PBE+D3(BJ) calculations in VASP, one candidate at a time, are used to find which of 15 crystals that contain iodine has a mean nearest-neighbour distance of 2.710 Å to within 0.030 Å. The table lists the mean atomic mass, known beforehand, for each candidate.

```
candidate,mean atomic mass (u)
AgAuIBr (P3m1),127.9
SbSI (Pnma),93.6
VSbP2I2 (P-6m2),81.4
ZrHfI4Cl4 (P2),91.9
AlPd3Bi2I2 (I-4m2),127.3
GaCuI4 (C2/m),106.8
La2PI2 (P-3m1),112.5
Cu2PI (P-6m2),71.2
Bi2S2ICl (Pmn2_1),107.4
CdHgI4 (C2/m),136.8
PdPtAsI (R3m),125.8
ScAgI4 (P2/m),110.1
BiSbS2I2 (Pmc2_1),108.1
NbSbP2I2 (P-6m2),88.4
AsIF4 (P4/nmm),46.3
```

Earlier results for crystals that contain iodine show that those with a higher mean atomic mass mostly have a larger mean nearest-neighbour distance. This guides the choice of the next candidate.

The first candidate is CdHgI4. Its mean nearest-neighbour distance comes out as 3.008 Å. To bring the value down, ScAgI4 is chosen for its lower mean atomic mass (110.1 u). Result: 2.900 Å. Linear estimate: target near mean atomic mass 63.1 u. Cu2PI, at 71.2 u, is closest among those left and gives 2.382 Å. A straight line through the last two results puts the target at a mean atomic mass of about 95.8 u. Nearest remaining: SbSI (93.6 u), which gives 2.711 Å. This crystal matches the target within the tolerance, which ends the search after four runs.